My target is a density of 7.224 g/cm³ for YScTa2O8 (P2), with a tolerance of 0.007 g/cm³. I vary the strain along [010] under uniaxial stress and calculate each setting with PBEsol in VASP. I have set up calculations at -1.6, -0.8, 0, +0.8 and +1.6 % only. Settings between these values are not possible.

My first calculation was at 0 %. The result is 7.149 g/cm³. The value so far was too low. Since stretching a crystal usually lowers its density, I moved to −1.6 %, on the side this points to, and obtained 7.222 g/cm³. This result lies within the tolerance, and I ended the search at this point.